The volume per atom of AlBP2 (C2/m) as a function of pressure

The question addressed here is at which pressure the volume per atom of AlBP2 (C2/m) equals 14.459 Å³ to within 0.050 Å³. Calculations with optB88-vdW in CP2K 2026.2 are used to answer it. The available runs are restricted to the settings 0, 2, 4 and 8 GPa.

The initial run is made at 8 GPa and gives 13.836 Å³. As the current value is too low and pressure lowers the volume per atom, the search moves to 4 GPa. The result there is 14.312 Å³.

From the last two runs, a linear estimate puts the target at approximately 2.8 GPa. The next run is therefore at 2 GPa, the nearest setting available, and gives 14.586 Å³. The results for 2 GPa and 4 GPa enclose the target of 14.459 Å³, but both miss it by more than the tolerance, and no other setting lies between them. The best available result is 14.586 Å³, for 2 GPa. A linear estimate puts the target at about 2.9 GPa.